Screening of crystals that contain oxygen for a chosen density

One at a time, 11 crystals that contain oxygen are calculated with PBE in VASP until one gives a density of 4.969 g/cm³ within 0.200 g/cm³.

Each candidate's mean atomic mass, available beforehand, is tabulated below.

| candidate | structure | mean atomic mass (u) |
|---|---|---|
| LuCd3O2 | P6/mmm | 91 |
| WO3 | P4/nmm | 58 |
| MgSnO2 | C2/m | 44 |
| TiPbO4 | Cmmm | 53 |
| Sn3Te2O | P6mm | 105 |
| Bi3O | Pm-3n | 161 |
| Ga2SnO4 | P6_322 | 46 |
| Zn2BeO3 | P3m1 | 31 |
| NaMgSO4F | C2/c | 20 |
| Mg5CdO6 | P4/mmm | 27 |
| IrO | zinc blende | 104 |

Guided by earlier results for crystals that contain oxygen, in which a higher mean atomic mass mostly accompanies a higher density, the search picks candidates accordingly. Starting with TiPbO4 yields 6.872 g/cm³. A lower mean atomic mass is needed, and Mg5CdO6 (27 u) is calculated next, returning 4.361 g/cm³. Linear estimation from the latest pair suggests a mean atomic mass near 33 u, so Zn2BeO3 (31 u) is next, yielding 4.935 g/cm³. This identifies the crystal sought, which concludes the search.